Problem: at which biaxial strain in the (001) plane does the strain normal to the plane of Fe4AsP (P4mm) reach -0.97 %, within 0.20 %? We answer this with PBEsol calculations in VASP. Calculations are available only at the following settings: -2.4, -1.2, +1.2 and +2.4 %.

A first calculation at +2.4 % returns -1.70 %. Recall that a crystal that is stretched in a plane usually gets thinner across it. The value so far being too low, the next run takes +1.2 %, and the result is -0.89 %. With this result inside the tolerance, the search ends after two runs.